### Target mean nearest-neighbour distance: a search over crystals that contain nickel

Target: a mean nearest-neighbour distance of 2.27 Å, within 0.01 Å, among 12 crystals that contain nickel. Candidates are computed one by one using PBEsol in GPAW.

Candidates and their mean atomic mass, known beforehand:

| candidate | mean atomic mass (u) |
|---|---|
| TiVNiGe (Pmn2_1) | 57.5 |
| Mn2NiPt (Pmmm) | 90.9 |
| Zr2Ni (I4/mcm) | 80.4 |
| TaNiSi (half-Heusler) | 89.2 |
| CoNiW2 (Pmmm) | 121.3 |
| In2Ni3Au (P6/mmm) | 100.4 |
| In3NiAu2 (P3m1) | 132.8 |
| Al3Ni2Pt (Cmmm) | 65.6 |
| NiPd (P-3m1) | 82.6 |
| NiCl3 (R-3c) | 41.3 |
| ZrHf2Ti3Al2Ni (Pm) | 78.3 |
| NiBiSe (P2_13) | 115.5 |

For crystals that contain nickel, earlier results mostly pair a higher mean atomic mass with a larger mean nearest-neighbour distance, and this guides the search. The first candidate is CoNiW2, with a mean nearest-neighbour distance of 2.62 Å. Above the target, hence NiCl3 next, whose mean atomic mass of 41.3 u is lower. Result: 2.27 Å. This lies close enough to the target of 2.27 Å, which makes this crystal the answer.